We're looking among 10 crystals that contain silicon for one with an effective hole mass of 0.80 mₑ, give or take 0.05 mₑ. Each candidate is calculated with LDA in VASP, one after the other.

So before starting, here is the band gap of each candidate, as found in earlier calculations.

\begin{tabular}{lr}
\hline
candidate & band gap (eV) \\
\hline
Th2SiGeO8 (I-4m2) & 4.4 \\
Si5SnC6 (P3m1) & 0.7 \\
HfSiGe2O8 (C2/m) & 2.5 \\
HfSi4GeN8 (Pm) & 2.9 \\
HfSi4GeN8 (R3m) & 1.5 \\
Si11Ge (Pmm2) & 0.4 \\
ZrSi4GeN8 (R3m) & 1.3 \\
Hf5SiN8 (I-4) & 1.7 \\
Si7GeC8 (P3m1) & 1.5 \\
Si9Ge (R3m) & 0.4 \\
\hline
\end{tabular}

So for crystals that contain silicon, the earlier results suggest a rule: when the band gap is larger, the effective hole mass is mostly larger too. We use that to pick candidates. Let's begin with Si9Ge. Its effective hole mass is 0.21 mₑ. Since that's too low, we look for a larger band gap. For Hf5SiN8 the band gap is 1.7 eV, and the result is 1.45 mₑ. Too high. We go to a smaller band gap and take Si5SnC6, whose band gap is 0.7 eV. That gives 0.62 mₑ. A straight line through the last two results puts the target at a band gap of about 0.9 eV. Of the crystals left, ZrSi4GeN8 comes nearest with 1.3 eV, and it gives 0.80 mₑ. So this crystal is the match, and the search ends after four runs.